The question is at which pressure the minimum direct gap of W3MoS8 (P-6m2) reaches 1.531 eV, within 0.006 eV. Calculations with PBEsol in Elk answer it. The crystal structures had been relaxed beforehand with PBE+D3(BJ). Each run must use one of the settings 0, 1.5, 3 and 6 GPa.

At 0 GPa the result is 1.502 eV.

The first setting tried was the outermost one available. The value it produced was too low. Only one direction is left open. The next run uses 1.5 GPa and returns 1.535 eV. The result matches the target of 1.531 eV within the tolerance. The search stops after two runs.